It is to be determined at which biaxial strain in the (100) plane the volume per atom of CsRbSn2Br6 (P4/mmm) reaches 41.667 Å³, within 0.100 Å³. This is answered by calculations with r2SCAN in VASP 6.6.1. Calculations can be performed only at 0, +1, +2 and +3 %.

The first run is made at +1 % and gives 40.324 Å³. The value obtained so far is too low. Since stretching a crystal usually gives it more volume, the next run is made with +2 %, which gives 41.011 Å³. A linear estimate places the target at about +3.0 %. Since +3 % is the nearest setting available, the next run is made there, with a result of 41.721 Å³. This result is accepted as within the tolerance, and the search is concluded.